## Selecting from crystals of space group Amm2 that contain platinum by shear modulus

Using EAM in LAMMPS, we calculate the shear modulus of 11 crystals of space group Amm2 that contain platinum one at a time until one reaches 67.66 GPa, within 1.00 GPa.

For reference, the table lists the volume per atom of each candidate, taken from earlier calculations.

| candidate | volume per atom (Å³) |
|---|---|
| Fe6CoPt | 11.5 |
| FeNiCu5Pt | 11.7 |
| Fe2Co2NiPt | 11.5 |
| Fe4NiCu2Pt | 11.7 |
| Fe2Ni2Pd3Pt | 13.1 |
| Fe7Co5NiPt | 11.4 |
| CuAg6Pt7 | 15.4 |
| Co2Ni2Pd3Pt | 13.0 |
| AgAu2Pt3 | 15.9 |
| Fe3CoNiPt | 11.6 |
| AgAu2PdPt2 | 15.8 |

To decide which candidate to try, we rely on earlier results for crystals of space group Amm2 that contain platinum, in which those with a larger volume per atom mostly have a lower shear modulus. We start with AgAu2Pt3 and obtain a shear modulus of 44.37 GPa. The result is too low, so we pick Co2Ni2Pd3Pt, which has a smaller volume per atom of 13.0 Å³. Its calculation gives 58.68 GPa. As this falls short, the next choice is FeNiCu5Pt, whose volume per atom of 11.7 Å³ is smaller, and its result is 51.96 GPa. Contrary to the rule of thumb, FeNiCu5Pt takes us further from the target. The volume per atom evidently does not decide everything, and we go on from here. Since the result is below the target, we turn to a crystal with a smaller volume per atom, namely Fe7Co5NiPt (11.4 Å³). It gives 68.36 GPa. This is the crystal we were looking for, so the search ends here after four runs.